Finding the biaxial strain in the (001) plane that gives CuAgHgI4 (P222) the wanted minimum direct gap

Which biaxial strain in the (001) plane gives CuAgHgI4 (P222) a minimum direct gap of 2.889 eV, within 0.004 eV? Calculations with GFN1-xTB in tblite 0.8.0 settle this. We pick the answer from -2, -1, 0, +1 and +2 %, because those are the only settings we can run.

Starting at 0 %, we obtain 2.944 eV.

Since the value is too high and one point gives no direction, we add a run at +2 %, which yields 2.889 eV. This meets the target of 2.889 eV within the tolerance, which ends the search after two runs.